Using PBEsol in GPAW, we searched for the biaxial strain in the (0001) plane at which the volume per atom of ScInO3 (R-3) equalled 13.15 Å³ within 0.02 Å³. Calculations were limited to the settings -1, -0.5, 0, +0.5 and +1 %.

Starting at 0 %, we found 13.00 Å³. Given a value that was too low, and given that stretching a crystal usually gives it more volume, the search moved to +1 %. The calculation returned 13.15 Å³. This fell within the tolerance, so the search was complete after two runs.